The question here is at which biaxial strain in the (001) plane the volume per atom of TiNbMo2 (Imm2) reaches 16.432 Å³, within 0.007 Å³, and calculations with SevenNet-0 in SevenNet 0.13.0 are used to answer it. Only the settings -2.25, -1.5, -0.75 and 0 % are open to calculation, which means that the value in question has to be located within this fixed set.

A first calculation at -0.75 % yields 16.476 Å³. It is known that stretching a crystal usually gives it more volume. With the current value too high, this fixes the side on which the search must continue, and the run with -2.25 % returned 16.384 Å³. Taking the last two results as lying on a straight line gives an estimate of about -1.47 % for the target. The closest setting available is -1.5 %, where the calculation gives 16.428 Å³. This meets the target 16.432 Å³ within the tolerance, which concludes the search after three runs.

Taken together, the runs form the sequence set out in the following table.

<table>
<tr><th>strain (%)</th><th>volume per atom (Å³)</th></tr>
<tr><td>-0.75</td><td>16.476</td></tr>
<tr><td>-2.25</td><td>16.384</td></tr>
<tr><td>-1.5</td><td>16.428</td></tr>
</table>